How the phonon-limited electron mobility at 300 K normal to the strained plane of AlInAs2 (P-4m2) responds to biaxial strain in the (001) plane

We seek the biaxial strain in the (001) plane for which the phonon-limited electron mobility at 300 K normal to the strained plane of AlInAs2 (P-4m2) equals 2712.8 cm²/(V s) within 7.0 cm²/(V s). The calculations are done with PBEsol using Quantum ESPRESSO. Mobilities combine HSE06 bands (VASP) with GGA electron–phonon couplings (Quantum ESPRESSO). Only the settings 0, +0.75, +1.5 and +2.25 % were available for the runs.

The starting point is 0 %. It gives 2623.9 cm²/(V s). Since the first setting lies at one end of the range, a result that is too low leaves only one side open. The search moves to +1.5 %. This run gives 2731.8 cm²/(V s). Since the target falls between the values at 0 % and +1.5 %, we run at +0.75 %. This gives 2713.3 cm²/(V s). This is close enough to the target value of 2712.8 cm²/(V s). The search therefore ends. By interpolation, the setting for exactly 2712.8 cm²/(V s) is about +0.746 %.

Each run mentioned so far appears in the table below. Rows follow the order in which the runs were made.

\begin{tabular}{lr}
\hline
strain (\%) & phonon-limited electron mobility at 300 K normal to the strained plane (cm²/(V s)) \\
\hline
0 & 2623.9 \\
1.5 & 2731.8 \\
0.75 & 2713.3 \\
\hline
\end{tabular}